Finding the wanted work function among films with (100) faces that contain silicon

This exercise looks for a work function of 3.1 eV, within 0.1 eV, among 10 films with (100) faces that contain silicon. Candidates are run one after the other with PBE in GPAW. The following table gives the mean nearest-neighbour distance of the candidates, taken from earlier calculations.

<table>
<tr><th>candidate</th><th>crystal structure</th><th>film</th><th>mean nearest-neighbour distance (Å)</th></tr>
<tr><td>YNi2Si2(100)</td><td>I4/mmm</td><td>4.0 Å</td><td>2.3584</td></tr>
<tr><td>CaGa3Si(100)</td><td>I4mm</td><td>6.8 Å</td><td>2.6906</td></tr>
<tr><td>Fe2SiGe(100)</td><td>P2_1</td><td>13.7 Å</td><td>2.3513</td></tr>
<tr><td>YSi(100)</td><td>Cmcm</td><td>4.3 Å</td><td>2.6581</td></tr>
<tr><td>BaSi(100)</td><td>–</td><td>8 Å, Ba at the surface</td><td>2.9250</td></tr>
<tr><td>TiMoSi2Ge2(100)</td><td>C2</td><td>6.3 Å</td><td>2.5591</td></tr>
<tr><td>SiSn(100)</td><td>–</td><td>11 Å, Si at the surface</td><td>2.7454</td></tr>
<tr><td>SrZnPdSi2(100)</td><td>I-4m2</td><td>8.5 Å</td><td>2.5998</td></tr>
<tr><td>MoSiGe(100)</td><td>I4mm</td><td>4.9 Å</td><td>2.5019</td></tr>
<tr><td>Ti2SiSn(100)</td><td>Pmn2_1</td><td>7.6 Å</td><td>2.6213</td></tr>
</table>

Among films with (100) faces that contain silicon, a larger mean nearest-neighbour distance has mostly gone with a smaller work function in earlier results. The search uses this to choose candidates. We start with Fe2SiGe(100) and obtain a work function of 4.4 eV. We need a lower value and therefore a larger mean nearest-neighbour distance. The next candidate, SiSn(100) (2.7454 Å), yields 4.3 eV. This is too high, so the next candidate has a larger mean nearest-neighbour distance: BaSi(100), with 2.9250 Å. It gives 3.1 eV. This crystal is the one that was looked for, and the search ends.